The aim is a strain normal to the plane of −2.12 % for AlGa3SbP3 (P3m1), within 0.20 %, by changing the biaxial strain in the (10-10) plane. Each setting was calculated with PET-OMAD-S+D3(BJ), using UPET 0.3.1. One thing to be aware of is that the setting cannot be varied freely. Runs are possible at -3, -1.5, +1.5 and +3 % and at no other values.

I started at −3 %, which gives 2.72 %.

The current result is too high, and a crystal that is stretched in a plane usually gets thinner across it. Putting those two together, the next setting to try was +1.5 %. It gave −1.17 %.

A linear estimate from the last two runs suggests +2.6 %. I ran the nearest available setting, +3 %, and got −2.22 %.

This result is within the tolerance, which ends the search.